Target: a mean nearest-neighbour distance of 2.3335 Å for LaYO3 (P3m1), within 0.0006 Å, reached by adjusting the biaxial strain in the (0001) plane. Each run is a PBE calculation in VASP. Runs can be performed at the following settings only: -1.2, 0, +1.2 and +2.4 %.

The first run is made at -1.2 %. Result: 2.3263 Å.

The value so far is too low. Since stretching a crystal usually moves its atoms apart, 0 % was run next. It gave 2.3334 Å. The target of 2.3335 Å is met within the tolerance. The search is complete after two runs.